Using VASP at the PBE level, I search for the biaxial strain in the (010) plane that brings the mean nearest-neighbour distance of InNi2Bi (Pmn2_1) to 2.662 Å, with a tolerance of 0.002 Å. For this question I was limited to 0, +1.5, +3 and +4.5 %.

I start at 0 % and obtain 2.638 Å. At this point my result was too low. It is known that stretching a crystal usually moves its atoms apart, so the next setting I chose was +1.5 %, and it yielded 2.663 Å. This is close enough to 2.662 Å to meet the tolerance, and I stopped there. Interpolated between the runs, the exact value of 2.662 Å lies at about +1.44 %.